# A crystal with the wanted band gap among crystals that contain cadmium

Using GPAW 26.7.0 with GLLB-SC, candidates among 13 crystals that contain cadmium are calculated one by one until one has a band gap of 3.84 eV, within 0.20 eV. Geometries come from an earlier relaxation with PBE+D3(BJ). Listed below is the mean atomic mass of every candidate, known in advance.

| candidate | structure | mean atomic mass (u) |
|---|---|---|
| MgCdCl4 | P2/m | 46.42 |
| MgCdCl4 | P2/c | 46.42 |
| CdPb2I6 | P3m1 | 143.13 |
| CaZn2CdBr8 | P-1 | 76.87 |
| CdHgCl4 | C2/m | 75.80 |
| CdHgI2Br2 | P-4m2 | 121.10 |
| CaCdBr4 | P2/m | 78.68 |
| Mg2CdCl6 | C2/m | 41.52 |
| MgCdI2Br2 | Pmm2 | 91.72 |
| ZnCd2Cl6 | C2/m | 55.88 |
| ZnCd2I6 | P-3m1 | 116.84 |
| CdHgI4 | C2/m | 136.77 |
| CdHg3Br8 | Pmm2 | 112.78 |

Earlier results for crystals that contain cadmium show that those with a higher mean atomic mass mostly have a smaller band gap. This guides the choice. Run 1 is CdPb2I6. Result: 2.95 eV. The result lies below the target. The next candidate therefore has a lower mean atomic mass: CdHgI2Br2, at 121.10 u, which gives 2.23 eV. The result for CdHgI2Br2 moved away from the target, against the rule of thumb. So the mean atomic mass is not all that counts. To bring the value up, CaCdBr4 is chosen (mean atomic mass 78.68 u, lower). Result: 5.09 eV. Linear estimate: target at a mean atomic mass near 97.22 u. Of the remaining candidates, MgCdI2Br2 at 91.72 u comes closest. Result: 3.96 eV. Close enough to 3.84 eV, so this crystal is the answer. Stopped after four runs.